This search looks for the pressure at which Sn (diamond) reaches a density of 5.826 g/cm³, within 0.009 g/cm³. I ran the calculations with GFN1-xTB in tblite. In this setup, runs are possible only at 0, 0.5, 1, 1.5 and 2 GPa.

I began with a run at 0 GPa, which gave 5.725 g/cm³.
At this point the result is too low. I know that pressure raises the density, so the next setting to try is 0.5 GPa. It gave 5.774 g/cm³.
A straight line through the last two runs reaches the target at about 1.03 GPa. The nearest available setting is 1 GPa, which gave 5.821 g/cm³.
The result lies within the tolerance of the target, so no further runs are needed.